PET-OMat-S calculations in UPET locate the pressure that gives Si3P4 (P6_3/m) a mean nearest-neighbour distance of 2.2334 Å, within 0.0020 Å. We can run calculations only at 0, 1, 2, 3 and 4 GPa.

A first calculation at 0 GPa returns 2.2506 Å.

The current result is too high, and pressure usually brings the atoms closer together. The search therefore tries 1 GPa next and obtains 2.2425 Å.

A straight line through the last two runs reaches the target at about 2.1 GPa. The nearest available setting is 2 GPa, which gives 2.2346 Å.

This lies within the tolerance around the target of 2.2334 Å, so the search stops after three runs.